Which of 10 crystals that contain selenium has a net spin moment per atom of 0.4 μB, within 0.1 μB? We calculate the net spin moment per atom candidate by candidate with AM05 in Quantum ESPRESSO 7.5. Before these calculations, we relax the crystal structures with PBEsol.

We take the density of states near the Fermi level of each candidate from earlier calculations and collect it in the table below.

| candidate | structure | DOS within 0.2 eV of the Fermi level (states/eV per atom) |
|---|---|---|
| Ba2MnCu2Se2O2 | I4/mmm | 0.355 |
| La2ScFeSe6 | Fm-3m | 0.546 |
| Fe4Te3Se | P-6m2 | 0.972 |
| Mn4Te3Se | P-6m2 | 0.879 |
| Ba2NiCu2Se2O2 | I4/mmm | 0.531 |
| Ba2CoCu2Se2O2 | I4/mmm | 0.421 |
| V3Sb2Se3 | P-62m | 0.831 |
| V2TeSe | P-6m2 | 0.791 |
| MnCoTeSe | P3m1 | 0.845 |
| FeHSe2 | Cmcm | 0.728 |

The choice follows a trend seen in earlier results for crystals that contain selenium. Those with a higher density of states near the Fermi level mostly also have a larger net spin moment per atom. We begin with Mn4Te3Se and find 1.8 μB. Since the result is too high, we go to a lower density of states near the Fermi level: Ba2MnCu2Se2O2, at 0.355 states/eV per atom, gives 0.5 μB. The value meets the target of 0.4 μB within the tolerance, so this crystal is the one we want.